You vary the pressure for Ta2NbCo9 (P4/mmm) until its volume per atom comes to 11.33 Å³ within 0.03 Å³. The calculations run in Quantum ESPRESSO with PBE. For this task, you pick your runs from 0, 5, 10 and 15 GPa and from nothing else.

Run one uses 0 GPa and returns 11.96 Å³. So far the result is too high. We know that pressure lowers the volume per atom. This tells us which side to search, and the next run uses 5 GPa, which gives 11.73 Å³. From a linear estimate, the target lies at about 13.7 GPa. You run the nearest setting, 15 GPa, which gives 11.33 Å³. The value is within the tolerance, and the search ends after three runs.

The following table gathers the runs described above, in the order in which they ran.

| pressure (GPa) | volume per atom (Å³) |
|---|---|
| 0 | 11.96 |
| 5 | 11.73 |
| 15 | 11.33 |